Using HSE06+D3(BJ) in VASP, we went through 12 sheets that contain selenium one candidate at a time, looking for one with an ionisation energy of 5.88 eV, within 0.05 eV. Structural relaxation was carried out separately, with PBE+D3(BJ), ahead of these calculations.

The following table collects the band gap for each candidate, as obtained in earlier calculations.

| candidate | form | band gap (eV) |
|---|---|---|
| GeSn2Se6 | single layer | 0.998 |
| InSe | 3 layers | 1.522 |
| Bi2Se2S | parallel, Se over Bi | 1.080 |
| Sb2Te2Se | single layer | 0.986 |
| Sb4Se3S3 | 2 layers | 1.480 |
| As2Se3 | 2 layers | 0.853 |
| Sb2Se3 | 3 layers | 0.340 |
| SnSeS | single layer | 1.653 |
| GaSe | single layer | 2.951 |
| GaInSe2 | 2 layers | 1.796 |
| GeAsSe | 3 layers | 2.353 |
| Al2SeS | single layer | 2.873 |

For sheets that contain selenium, earlier results indicate that the ionisation energy is mostly higher where the band gap is larger. We rely on this when choosing candidates. The search starts with GaSe, which gives 6.34 eV. To bring the result down, we pick a crystal with a smaller band gap, namely GeAsSe (2.353 eV), and obtain 6.09 eV. A linear estimate from the two latest results points to a band gap around 1.851 eV, and GaInSe2 (1.796 eV) is the nearest candidate still left. It gives 6.07 eV. Being above the target, this calls for a candidate with a smaller band gap. InSe, at 1.522 eV, gives 5.88 eV. That result lies within the tolerance, which makes this crystal the one sought. The search took four runs in total.